Out of 12 crystals that contain hafnium, the goal is one with a minimum optical phonon frequency of 144.71 cm⁻¹, within 5.00 cm⁻¹. Candidates are calculated one after another with optB88-vdW in CP2K.

Here are the bulk moduli of the candidates, taken from calculations done before:

```
candidate  structure  bulk modulus (GPa)
ZrHfCN          P3m1              242.26
Hf3SeS5           R3               41.45
HfSnS4         P-3m1               38.67
HfSn3SeS7         Pm               33.63
HfTe2      CdI2 type               27.50
HfSnSe4        P-3m1               33.23
Hf2SnS6         C2/m               37.90
HfWCN         P4/mmm              299.78
Hf3Te5Se          R3               28.75
HfVN2          P-6m2              273.44
HfPtSe2S2         Pm               39.85
Hf2CN4         P-3m1              174.90
```

For crystals that contain hafnium, previous results suggest that the bulk modulus and the minimum optical phonon frequency tend to rise together. So a candidate with a higher bulk modulus is likely to have a higher minimum optical phonon frequency as well. Starting with HfTe2, the result is 93.77 cm⁻¹. To bring the value up, the next candidate needs a higher bulk modulus. That is Hf2CN4, with 174.90 GPa, which gives 115.24 cm⁻¹. The result is below the target, so I moved to a crystal with a higher bulk modulus, namely HfVN2 (273.44 GPa). That gives 147.33 cm⁻¹. So this crystal is the one, found after three runs.